## Screening crystals of space group R-3m by shear modulus

Task: among 11 crystals of space group R-3m, find one with a shear modulus of 26 GPa, within 4 GPa. Each candidate is calculated separately with PBEsol in the unnamed code.

Before starting, look at the volume per atom of the candidates, which earlier calculations provide:

```
candidate   volume per atom (Å³)
Sn8Te4SeS3                27.443
Y2Ni3S2                   16.346
Si5PbN8                    9.400
Ti3Co4Cu                  11.975
Sr3P2O8                   12.617
YScIn2N4                  12.610
Nb2Fe3Mo                  13.398
Ga4InN5                   10.016
Ca3La3Cd2                 31.264
Pb2TeSe                   30.790
ThPb                      29.089
```

Earlier results for crystals of space group R-3m show that those with a larger volume per atom mostly have a lower shear modulus, and this guides the choice. Starting with Sn8Te4SeS3, the result is 31 GPa. With the value above the target, ThPb is chosen for its larger volume per atom of 29.089 Å³. It yields 33 GPa. For ThPb, the value moved the wrong way. The volume per atom alone does not decide the outcome, so we keep going. Since the result is too high, we pick a crystal with a larger volume per atom, namely Pb2TeSe (30.790 Å³), and get 28 GPa. Pb2TeSe meets the target of 26 GPa with 28 GPa, after three runs.